**Picking a crystal by its c-axis product of resistivity and mean free path from crystals of space group P3m1 that contain nitrogen**

Suppose we need a c-axis product of resistivity and mean free path of 11.6 ×10⁻¹⁶ Ω m², within 0.5 ×10⁻¹⁶ Ω m², and have 10 crystals of space group P3m1 that contain nitrogen to choose from. Using PBEsol in GPAW, we calculate the c-axis product of resistivity and mean free path of one candidate after another.

We start from the Fermi velocity values of the candidates, which come from earlier calculations:

```
candidate  mean Fermi velocity (×10⁵ m/s)
TaWN                                6.343
TiWN                                5.463
HfTaCN                              5.005
ZrWN                                6.337
NbVCN                               2.840
TaMoCN                              3.674
HfMoN                               5.748
HfNbN                               3.601
HfNbCN                              4.806
HfWN                                6.436
```

We can use a trend from earlier results: in crystals of space group P3m1 that contain nitrogen, a higher Fermi velocity usually comes with a smaller c-axis product of resistivity and mean free path.

1. We start with HfNbCN. Its c-axis product of resistivity and mean free path comes out as 15.1 ×10⁻¹⁶ Ω m².
2. The result is above the target, so we move to a higher Fermi velocity. The crystal TiWN, at 5.463 ×10⁵ m/s, gives 9.5 ×10⁻¹⁶ Ω m².
3. The last two results give a linear estimate of about 5.217 ×10⁵ m/s for the Fermi velocity. Of the remaining crystals, HfTaCN, at 5.005 ×10⁵ m/s, is nearest, and it gives 11.8 ×10⁻¹⁶ Ω m².

That matches 11.6 ×10⁻¹⁶ Ω m² closely enough, and we have found our crystal.